### Selecting one of the single layers by its effective hole mass

Among 12 single layers, the aim is to find one whose effective hole mass is 0.41 mₑ, within 0.03 mₑ. Each candidate is calculated in turn with PBE+D3(BJ) using VASP 6.6.1.

The table below lists the band gap of every candidate, taken from earlier calculations.

| candidate | band gap (eV) |
|---|---|
| HgSnSe2 | 1.31 |
| GeSn3Se8 | 0.42 |
| Sn3Se5S | 0.86 |
| SrIBr | 4.43 |
| TeO2 | 2.56 |
| PtO2 | 1.69 |
| Bi2S2O | 0.96 |
| GeSn3Se4S4 | 0.57 |
| InBiTe2Se | 0.62 |
| Pt3SnS8 | 1.34 |
| Mo2SeS3 | 1.71 |
| CuTe2Cl | 0.86 |

The choice is guided by a trend seen in earlier results for single layers: those with a larger band gap mostly show a larger effective hole mass.

1. For the first candidate, GeSn3Se4S4, the result is 0.36 mₑ.
2. The value falls short of the target. Next is InBiTe2Se, which has a larger band gap (0.62 eV), and it gives 0.24 mₑ.
3. With InBiTe2Se, the value moved the wrong way despite the rule of thumb, showing that the band gap alone does not decide the outcome. The search continues from here. Since the value is too low, the search turns to a larger band gap, choosing Sn3Se5S (0.86 eV). It gives 0.40 mₑ.

With this result the target is met, and the search among the crystals is complete.